**Finding the biaxial strain in the (0001) plane that gives NbWSe3S (P3m1) a chosen mean nearest-neighbour distance**

For NbWSe3S (P3m1), a mean nearest-neighbour distance of 2.534 Å is targeted, with a tolerance of 0.001 Å. The biaxial strain in the (0001) plane is varied, and each setting is calculated with PBE+D3(BJ) in VASP. Runs could be carried out at 0, +1, +2 and +3 % and at no other setting.

The search begins at 0 %, which gives 2.521 Å.

The value obtained so far was too low. It is known that stretching a crystal usually moves its atoms apart. The next run therefore used +2 %, on the side this points to. It gave 2.534 Å.

This value is within the tolerance. The search ends after two runs.